This search aimed to find, among 10 crystals that contain oxygen, one whose density came within 0.2 g/cm³ of 5.4 g/cm³. Each candidate was calculated in turn with r2SCAN using the unnamed plane-wave code. The following table lists the known mean atomic mass of each candidate.

<table>
<tr><th>candidate</th><th>mean atomic mass (u)</th></tr>
<tr><td>Mg4ZrHfO8 (C2/m)</td><td>35.4</td></tr>
<tr><td>Li8GeO6 (P6_3cm)</td><td>14.9</td></tr>
<tr><td>SnO (rock salt)</td><td>67.4</td></tr>
<tr><td>LiScO2 (R-3m)</td><td>21.0</td></tr>
<tr><td>Ba3Ti2SnO9 (P-3m1)</td><td>51.4</td></tr>
<tr><td>NaNb2O5 (Cmmm)</td><td>36.1</td></tr>
<tr><td>GaInCuO4 (R3m)</td><td>44.6</td></tr>
<tr><td>SrCaZrSnO6 (F-43m)</td><td>43.4</td></tr>
<tr><td>Ba2ScTaO6 (P4/mmm)</td><td>59.7</td></tr>
<tr><td>HfVSn2O8 (Immm)</td><td>49.6</td></tr>
</table>

For crystals that contain oxygen, a higher mean atomic mass had mostly coincided with a higher density in earlier results, so candidates were selected with this in mind.

First, HfVSn2O8 was calculated, with a result of 7.1 g/cm³.

The result was too high. A candidate with a lower mean atomic mass was therefore chosen, Mg4ZrHfO8 at 35.4 u, and it gave 5.0 g/cm³.

Based on a linear estimate from the last two results, the target corresponded to a mean atomic mass of about 38.1 u. Next came NaNb2O5, the nearest remaining candidate (36.1 u), which gave 4.9 g/cm³.

The calculation for NaNb2O5 did not follow the rule of thumb and led away from the target, so the mean atomic mass was not the only factor. Further candidates were then tried. To bring the value up, the search moved to a higher mean atomic mass: SrCaZrSnO6, with 43.4 u, gave 5.3 g/cm³.

This was the crystal that had been sought, and the search ended there.